This section searches 8 crystals with the fluorite structure for one with a heat capacity at 300 K of 24.9 J/(K·mol of atoms). A deviation of 0.1 J/(K·mol of atoms) is allowed. Each candidate is calculated separately with PBEsol in VASP.

Earlier calculations provide the volume per atom of all candidates. These values are listed below.

| candidate | volume per atom (Å³) |
|---|---|
| NiGe2 | 15.17 |
| IrSn2 | 21.33 |
| LuH2 | 10.19 |
| SrBr2 | 32.57 |
| PtSn2 | 22.44 |
| SrI2 | 41.21 |
| SrCl2 | 27.58 |
| SrF2 | 15.99 |

We use a trend to guide the search. For crystals with the fluorite structure, earlier results link a larger volume per atom to a higher heat capacity at 300 K in most cases.

First, SrI2 is calculated. The result is 25.9 J/(K·mol of atoms). This is too high. The next choice is SrBr2, which has a smaller volume per atom of 32.57 Å³. Its result is 25.5 J/(K·mol of atoms). From the last two results, a straight line points to a volume per atom near 19.61 Å³. Among those left, IrSn2 has the closest value, 21.33 Å³. The calculation gives 24.9 J/(K·mol of atoms). The result lies within the tolerance. This crystal is the answer, found after three runs.